**Finding the share of Si replaced by Ge that gives Ni2PdPtSi4 (Pm) the maximum zone-centre vibration frequency we want**

So, for Ni2PdPtSi4 (Pm): which share of Si replaced by Ge brings its maximum zone-centre vibration frequency to 289.8 cm⁻¹, to within 20.0 cm⁻¹? We'll work it out with PET-OMat-S, using UPET. Keep in mind that the choices are 25, 50, 75 and 100 %. We can't do a run at any other setting.

Starting at 50 %, we get 360.2 cm⁻¹. That's too high, and from one run we can't tell which way to go, so we try 25 %. It gives 387.2 cm⁻¹. The last change went the wrong way. On the other side, at 100 %, we get 245.7 cm⁻¹. If you draw a straight line through the last two points, it reaches the target near 77 %. So we go to 75 %, the closest available, and get 347.7 cm⁻¹. The target of 289.8 cm⁻¹ lies between the results for 75 % and 100 %, which are neighbouring settings, but neither one is within the tolerance. The closer of the two is 100 %, at 245.7 cm⁻¹. A straight line between the two results would hit the target at about 89 %.